## Searching crystals of three elements for a chosen formation energy

The task: find, among 10 crystals of three elements, a crystal whose formation energy equals -0.3812 eV/atom to within 0.0800 eV/atom. PW91 calculations in SIESTA handle one candidate at a time.

Earlier calculations give the mean nearest-neighbour distance of each candidate, as the following table lists.

```
candidate  structure  mean nearest-neighbour distance (Å)
PtWMo2        P4/mmm                               2.8013
Al2CoRu       I4/mmm                               2.5426
AlInO3            Cm                               1.9229
NaBiTe2         R-3m                               3.2078
HfSnO4          Pnc2                               2.0591
IrWO4           Cmmm                               1.9853
K10IN3         P-6m2                               2.9091
ZrTi7N4           Cm                               2.0895
AlAgTe2        I-42d                               2.7079
TaInS2         P-6m2                               2.5915
```

Earlier results for crystals of three elements show that those with a larger mean nearest-neighbour distance mostly have a higher formation energy. We use this to guide the choice.

First we compute IrWO4 and find a formation energy of -1.4594 eV/atom. That is too low, so we take a crystal with a larger mean nearest-neighbour distance: Al2CoRu, with 2.5426 Å. It gives -0.6406 eV/atom. Fitting a straight line to the last two results places the target at a mean nearest-neighbour distance of about 2.7192 Å. AlAgTe2, at 2.7079 Å, is the closest of those left, and its result is -0.3452 eV/atom. This meets the target -0.3812 eV/atom, so this crystal is the one we look for. The search ends after three runs.